This part looks for the pressure that gives Nb3V2N5 (R-3m) a mean nearest-neighbour distance of 2.131 Å, within 0.001 Å. All runs use PBE in CP2K 2026.2. We can only run the calculation at 0, 2, 4 and 6 GPa.

At 4 GPa, the first run gives 2.126 Å. So far the result is too low. We know that pressure usually brings the atoms closer together, and that points the search toward 2 GPa. The run with 2 GPa gave 2.131 Å. That is inside the tolerance for a target of 2.131 Å, so we stop after two runs.